The share of Cu replaced by Fe is sought at which Al2NiCu (Cm) has a density of states near the Fermi level of 0.337 states/eV per atom within 0.004 states/eV per atom. Each run is a PBE calculation in SIESTA 5.4.2. The accessible settings are limited to 0, 11.11, 16.67 and 25 %.

Starting at 25 % gives 0.353 states/eV per atom.

With the first run at an extreme setting giving too high a value, the search can continue on one side only. It continues with 16.67 %, which gives 0.338 states/eV per atom.

The target 0.337 states/eV per atom is met within the tolerance, which ends the search after two runs.